The aim is to find the pressure at which the density of Zr2Ni (I4/mcm) reaches 7.674 g/cm³, to within 0.020 g/cm³. This is answered with PET-OMAD-S calculations in UPET 0.3.1. Calculations can be run only at the following settings: 0, 2, 4 and 6 GPa.

At 0 GPa, the starting point, the result is 7.552 g/cm³. It is known that pressure raises the density. With the present value too low, the search therefore moves to 2 GPa, which returns 7.685 g/cm³. This is within tolerance of the target, so the search ends here.